Using PBEsol in VASP 6.6.1, the band gap is calculated for one candidate after another, in order to find which of 10 films that contain magnesium reaches 1.719 eV within 0.070 eV. The mean nearest-neighbour distance of each candidate is known from earlier calculations and is listed below.

| candidate | crystal structure | film | mean nearest-neighbour distance (Å) |
|---|---|---|---|
| MgSb2(001) | P2_1/m | 8.4 Å | 2.874 |
| MgZr(11-20) | R-3m | 7.6 Å | 2.931 |
| Mg2AsCl(11-20) | R3m | 10.9 Å | 2.568 |
| MgGeAs2(010) | Pna2_1 | 12.6 Å | 2.448 |
| MgAg(110) | CsCl type | 7.0 Å | 2.798 |
| MgO(110) | rock salt | 13.4 Å | 2.059 |
| CaMg2Bi2(11-20) | P-3m1 | 9.5 Å | 2.949 |
| Mg2PtSi(10-10) | P6_3/mmc | 3.7 Å | 2.391 |
| Mg2SeS(100) | Pmmn | 5.6 Å | 2.556 |
| MgSnO2(010) | P2_1/m | 3.5 Å | 2.003 |

Among films that contain magnesium, the band gap has in earlier results mostly fallen as the mean nearest-neighbour distance rises, and the search is guided accordingly.

The search begins with Mg2PtSi(10-10). Its band gap is calculated to be 0.000 eV.

As the value falls short of the target, the next candidate should have a smaller mean nearest-neighbour distance. This is MgSnO2(010), at 2.003 Å, which gives 1.760 eV.

As this agrees with the target value of 1.719 eV within the tolerance, this crystal is the one sought.